Matching a target minimum optical phonon frequency of NaCrSe2 (R-3m) through adjustment of the shear strain between [0001] and [1-100]

At which shear strain between [0001] and [1-100] does the minimum optical phonon frequency of NaCrSe2 (R-3m) come to 121 cm⁻¹, within a tolerance of 2 cm⁻¹? Calculations with PBEsol, carried out in VASP 6.6.1, are used to answer this. Runs were possible at 0, +1.5, +3 and +4.5 % only, and the discussion below is confined to these settings.

The search begins at 0 %, where the result is 124 cm⁻¹. With the initial run placed at the end of the range and its result lying above the target, every remaining candidate setting lies on a single side. Of these, +1.5 % is taken next, and it gives 116 cm⁻¹. No available setting reproduces the target of 121 cm⁻¹ within the tolerance. The target lies between the results for the neighbouring settings 0 % and +1.5 %, yet neither is sufficiently close. The nearer of the two is 0 %, with 124 cm⁻¹, and a linear interpolation between the two results reaches the target at approximately +0.6 %.